The question is which of 9 sheets that contain tin has an electron affinity of 2.084 eV, within 0.030 eV. We calculate the electron affinity for one candidate at a time, with HSE06@PBE in GPAW 26.7.0. The crystal structures had been relaxed with rev-vdW-DF2 before these calculations. The table below lists the band gap of each candidate, known from earlier calculations.

```
candidate                    form  band gap (eV)
HfSnO3                   2 layers           3.45
GeSnSe2                  4 layers           1.01
SnPbBr4              single layer           3.06
GeSnPI               single layer           1.52
Sn2AsBr              single layer           0.90
Sn2BiSb3Te8          single layer           0.86
SnSb2Te4     parallel, Te over Sb           0.64
SnBiSbTe4            single layer           0.89
Sn2TeSe              single layer           0.99
```

To guide the choice, we rely on a trend seen in earlier results for sheets that contain tin: where the band gap is larger, the electron affinity is mostly smaller.

The first calculation, for SnPbBr4, gives 3.969 eV.

The value exceeds the target. A candidate with a larger band gap is HfSnO3 (3.45 eV), and its result is 2.102 eV.

This value matches the target of 2.084 eV, so the crystal is the one sought, and we stop here.